At what strain along [001] under uniaxial stress does TaP (I4_1md) reach a mean nearest-neighbour distance of 2.4908 Å, to within 0.0010 Å? I run LDA calculations in GPAW 26.7.0 to answer that. The available runs cover -2, -1, 0, +1 and +2 %, with nothing in between.

The first run, at +2 %, gives 2.5058 Å. The value so far is too high. Since stretching a crystal usually moves its atoms apart, I move to +1 %, which gives 2.5023 Å. From the last two runs, a linear estimate gives about -2.3 %. The nearest available setting is -2 %, and there I get 2.4851 Å. The linear estimate from the last two runs puts the target at about -1.0 %. At -1 %, the closest setting I can use, the value is 2.4908 Å. It falls within the tolerance, which ends the search after four runs.